Aim: find the biaxial strain in the (11-20) plane at which GaN (wurtzite) has a phonon-limited electron mobility at 300 K in the strained plane of 1685 cm²/(V s), within 20 cm²/(V s). Method: PBEsol, run in Quantum ESPRESSO. For the mobility, the bands were fitted to HSE06 in VASP, and the electron–phonon couplings come from a GGA in Quantum ESPRESSO. Runs are possible only at -1.6, -0.8, 0, +0.8 and +1.6 %.

A first run is made at 0 %. It gives 1590 cm²/(V s). That is too low, and one run does not show which way to go. A second run at −1.6 % gives 1352 cm²/(V s). On a linear estimate the target lies at about +0.64 %. The nearest setting that can be used is +0.8 %. It gives 1679 cm²/(V s). The result is within the tolerance. The search is complete after three runs.